The aim here is to find the biaxial strain in the (001) plane that gives SnO (P4/nmm) an in-plane stress of 2.66 GPa, within 0.50 GPa. All runs use LDA, in SIESTA 5.4.2. The calculations cover only the settings -3, -1.5, +1.5 and +3 %.

The search starts at −3 %. This gives −5.93 GPa. So far the value is too low. It is known that more stretching needs more tensile stress. The search therefore moves to −1.5 %, which gives −2.68 GPa.

By a linear estimate from the last two runs, the target lies at about +1.0 %. The next run is at +1.5 %, the closest setting. It gives 2.51 GPa. This lies close enough to the target of 2.66 GPa. The search stops after three runs.

The following table gives every run in this section, in the order in which it was carried out.

```json
[
  {"strain (%)": -3, "in-plane stress (GPa)": -5.93},
  {"strain (%)": -1.5, "in-plane stress (GPa)": -2.68},
  {"strain (%)": 1.5, "in-plane stress (GPa)": 2.51}
]
```